This page records a search for the share of Bi replaced by Sb that brings the film height of Bi2Se3 (single layer) to 7.133 Å (tolerance 0.006 Å), using optB88-vdW as implemented in CP2K 2026.2. The setting may take the values 0, 16.7, 66.7, 83.3 and 100 % and no others.

The value obtained at 100 %, the starting point, is 7.007 Å. The value from the first run, taken at an end of the range, was too low. Since the search cannot go further in that direction, it proceeds to 66.7 %, where the value is 7.051 Å. According to a straight line through the last two values, the target should be met at roughly 5 %. The run at 0 %, the nearest setting available, gives 7.130 Å. This result is close enough to the target, within the stated tolerance, and the search ends at this point.

The complete set of runs, in the order in which they were made, is given in the following table.

```
share replaced (%),height (Å)
100,7.007
66.7,7.051
0,7.130
```